### Tuning the band gap of GaSb (zinc blende) through the shear strain between [001] and [110]

This section asks which shear strain between [001] and [110] gives GaSb (zinc blende) a band gap of 0.29 eV, within 0.01 eV. Each run is an r2SCAN calculation in the unnamed plane-wave code. Runs can be carried out at 0, +1.2, +2.4 and +3.6 % but not in between or beyond these settings.

The first run, at +1.2 %, gives 0.37 eV. The value is above the target. One run alone cannot tell us the direction, so we try +2.4 % next and obtain 0.32 eV. A straight line through the last two runs reaches the target at about +3.1 %. The nearest available setting is +3.6 %, which gives 0.28 eV. Since this lies within the tolerance, no further runs are needed.